Screening the ionisation energy of films with (010) faces that contain phosphorus

To find a crystal with an ionisation energy of 5.41 eV within 0.04 eV among 10 films with (010) faces that contain phosphorus, candidates are calculated one after another with PBEsol in the unnamed code.

The table below lists the band gap of every candidate, taken from earlier calculations.

```
candidate             crystal structure                   film  band gap (eV)
Ga2InAsP2(010)                     Imm2                 12.0 Å           0.56
In3AsP2(010)                       Imm2                 18.9 Å           0.64
GaSbP2(010)                        Ima2                  9.6 Å           0.53
Al3SbAsP(010)                        Cm                  4.1 Å           1.76
In5Sb2AsP2(010)                      Cm                  8.7 Å           0.96
Ga5InP6(010)                         Cm                 11.7 Å           0.97
AlIn4Sb2P3(010)                      Cm                  4.3 Å           1.47
Sc5Al5In10P4N16(010)                  –  8 Å, P at the surface           1.19
AlIn2SbP2(010)                     Imm2                 10.6 Å           0.34
SrCaZn4P4(010)                     C2/m                  6.0 Å           0.76
```

For films with (010) faces that contain phosphorus, earlier results link a larger band gap with a higher ionisation energy in most cases, which indicates where to look next.

SrCaZn4P4(010) comes first and gives 4.09 eV.

This is too low, so a crystal with a larger band gap is next: Al3SbAsP(010), with 1.76 eV. It gives 5.58 eV.

This is too high, so a crystal with a smaller band gap is next: AlIn4Sb2P3(010), with 1.47 eV. It gives 5.28 eV.

The results so far, read with the rule that directed the search, narrow the band gap of the wanted crystal to the range from 1.47 eV to 1.76 eV. No candidate not yet computed falls within it, so the search ends here after three runs. The best approach to the target of 5.41 eV was 5.28 eV, obtained for AlIn4Sb2P3(010).